Calculations with PBEsol in VASP are run on 10 crystals of four elements in turn. The aim is a mean nearest-neighbour distance of 2.72 Å. The tolerance is 0.04 Å.

Each candidate's mean atomic mass is available before the search starts. The values are as follows.

```
candidate   structure  mean atomic mass (u)
RbCOF3         P2_1/c                 28.41
SrCaC2O6          R-3                 24.77
Mn2Al4CoCu       Pmmm                 42.54
Sc3Ga3WO12         R3                 37.89
ZrSnPb2S6          Cm                 81.67
SrHf2PbSe6       Amm2                112.56
CaTaNO2        P4/mmm                 53.41
Ba2HfVS6        P-3m1                 69.65
Ti2MnFe9N3      P-3m1                 46.35
ZrCo6PtGe5      P-6m2                 77.16
```

Earlier results for crystals of four elements show that those with a higher mean atomic mass mostly have a larger mean nearest-neighbour distance. This guides the choice of candidates.

Candidate one is RbCOF3. It yields 1.60 Å. The target is higher than this result. The next choice is ZrSnPb2S6, whose mean atomic mass is higher, at 81.67 u. It gives 2.48 Å. The result lies below the target. The search moves to a higher mean atomic mass. The next candidate is SrHf2PbSe6, with 112.56 u. It yields 2.70 Å. Its result matches the target of 2.72 Å within the tolerance. This crystal is the one sought.